**Searching crystals of space group R-3c for a wanted minimum direct gap**

Using VASP 6.6.1 with HSE06, we calculate the minimum direct gap of 12 crystals of space group R-3c one at a time until one comes within 0.20 eV of 5.34 eV. The geometries were taken from an earlier relaxation carried out with r2SCAN. The mean atomic mass is already known for each candidate and is listed below.

```
candidate,mean atomic mass (u)
LaCrS3,57.42
LaCrO3,47.78
ScBiO3,60.39
Y2Se3,82.95
LaAlO3,42.78
Al2O3,20.39
LaCrSe3,85.56
LaYO3,55.16
Na2Ta4O11,55.63
Li2Ta4O11,53.75
LaGaO3,51.33
Ta4Ag2O11,65.62
```

Earlier work on crystals of space group R-3c suggests a helpful rule for them: where the mean atomic mass is higher, the minimum direct gap is mostly smaller. This guides the choice.

We begin with LaCrSe3, whose minimum direct gap comes out as 0.76 eV.

The last result is too low, which points to a crystal with a lower mean atomic mass. For LaCrO3, with 47.78 u, we get 4.48 eV.

The last two results, joined by a straight line, suggest a mean atomic mass of about 39.05 u. The closest remaining match is LaAlO3, with 42.78 u, giving 5.40 eV.

With 5.40 eV, LaAlO3 reaches the target of 5.34 eV, after three runs.